**Screening crystals that contain tin by volume per atom**

This search goes through 16 crystals that contain tin, calculating one volume per atom at a time with SCAN in VASP, until one comes within 0.7 Å³ of 11.4 Å³. Here are the candidates with their mean atomic mass, which is known in advance.

```
candidate,structure,mean atomic mass (u)
SiGe5Sn2,Pm,79
Sn4PbSe5,I4/mmm,108
BaSnO3,Imma,61
GeSn,P3m1,96
SnSeS,Imma,77
Si4SnC5,P3m1,29
Si2Ge3Sn3,Cm,79
Cs2SnI6,Fm-3m,127
Pd2Pt2GeSn,Pmmm,132
Si5GeSn2,Cmm2,56
MgAuSn,half-Heusler,113
Si5Sn2Pb,Cmm2,73
Si2Ge5Sn,P3m1,67
Si4GeSn3,Cm,68
SnO2,Pa-3,50
Al2SnPbO6,P4/mmm,48
```

Earlier results for crystals that contain tin show that those with a higher mean atomic mass mostly have a larger volume per atom. We use this to guide the choice of the next candidate. The search starts with Si4GeSn3, which gives 25.5 Å³. Too high. The next choice is Si4SnC5, with a lower mean atomic mass of 29 u, and it yields 11.4 Å³. With a result this close to 11.4 Å³, this crystal is the answer, found after two runs.